The aim was to find which of 13 crystals that contain selenium has a formation energy of -0.4742 eV/atom to within 0.0200 eV/atom. Candidates were calculated one after another with GPAW at the PBE+D3(BJ) level. Earlier calculations provide the volume per atom for every candidate. These values are given below.

```
candidate       structure  volume per atom (Å³)
Ta2ReMoSe8           P3m1                20.434
Nb2TeSe3            P-3m1                21.470
Ga8Te3Se3S2          P3m1                25.878
GaSe            NiAs type                20.503
ZrHf2TaSe8           C2/m                23.263
TiSnSe3S               Cm                22.854
TiSnSe4            P2_1/m                23.371
Al2Ga6Te3Se3S2         Pm                25.823
Be4TeSe7            F-43m                23.604
CuSbSe2              Immm                26.870
TaMo2SnSe3S5         P3m1                19.672
ZnSnSe2               R3m                26.724
Al2SeS              P-3m1                22.938
```

For crystals that contain selenium, earlier results indicate that the formation energy is mostly higher when the volume per atom is larger. This relation was applied in selecting the candidates.

A value of -1.1865 eV/atom was obtained for the first candidate, ZrHf2TaSe8.

Since the value fell short of the target, ZnSnSe2, with a larger volume per atom of 26.724 Å³, was calculated next, yielding -0.3990 eV/atom.

The result lay above the target. Accordingly, a candidate with a smaller volume per atom was selected, namely Ga8Te3Se3S2 (25.878 Å³), which gave -0.4714 eV/atom.

This crystal is therefore the one that was sought, and the search was ended.